# A search among crystals that contain sodium for a chosen minimum direct gap

Among 9 crystals that contain sodium, I looked for one with a minimum direct gap of 1.87 eV, within 0.10 eV, calculating the minimum direct gap with PBE in FLEUR MaX-R8.1 for one candidate at a time. For the structures themselves, I relied on an earlier relaxation with r2SCAN. For all candidates the mean atomic mass was already available, as follows:

```
candidate     structure  mean atomic mass (u)
NaAuTe4            P2/c                121.73
NaBiF4             R-3m                 51.33
NaNbN2             R-3m                 35.98
Na2Te      antifluorite                 57.86
NaH           rock salt                 12.00
NaLaZr2O6          Imm2                 44.03
NaCl          rock salt                 29.22
KNaSe      half-Heusler                 47.02
Na3SbS4           I-43m                 39.87
```

Earlier results for crystals that contain sodium show that those with a higher mean atomic mass mostly have a smaller minimum direct gap. I used this to guide the choice of candidates.

The search began with NaAuTe4, which gave 0.89 eV. The result being too low, the next candidate was NaBiF4, which has a lower mean atomic mass (51.33 u). It gave 4.53 eV. As the value was too high, I moved to Na2Te, whose mean atomic mass of 57.86 u is higher. It gave 2.09 eV. I regret that the search ended without finding a crystal that meets the requirement. By the rule that guided it and by the results obtained, the mean atomic mass of the wanted crystal should fall between 57.86 u and 121.73 u. No untried candidate lies in that interval. Of all the crystals computed, Na2Te came closest, with 2.09 eV.